Which of 14 crystals that contain boron has a bulk modulus of 55.4 GPa, within 7.0 GPa? To find out, the bulk modulus was calculated for one candidate after another with PET-OMAD-S in UPET 0.3.1. The formation energy of each candidate is already known from earlier calculations and is listed in the table below.

| candidate | structure | formation energy (eV/atom) |
|---|---|---|
| CuBS2 | I-42d | -0.428 |
| GaBSbAs | Immm | 0.729 |
| Ta2VB6 | R-3m | -0.730 |
| InB3N4 | P-43m | -0.343 |
| AlMoB | Cmcm | -0.483 |
| Al3BAs2P2 | P3m1 | -0.273 |
| InB5P6 | Cm | -0.172 |
| Al5BPN5 | P3m1 | -1.263 |
| Y3ZrB8 | P6/mmm | -0.737 |
| Ti6GaSiB | P-6 | -0.583 |
| Al6GaBSb8 | P-42m | -0.011 |
| HfNbB4 | P6/mmm | -0.928 |
| TaNb2WB4 | R3m | -0.514 |
| B2PN | R3m | -0.379 |

Previous results indicate that, for crystals that contain boron, those with a higher formation energy tend to have a lower bulk modulus. I used this to select the candidates.

I began with InB3N4, which gives 269.6 GPa. As this is too high, a crystal with a higher formation energy was needed, and Al6GaBSb8, at -0.011 eV/atom, gives 54.7 GPa. This is within the tolerance, so this crystal is the one that was being looked for.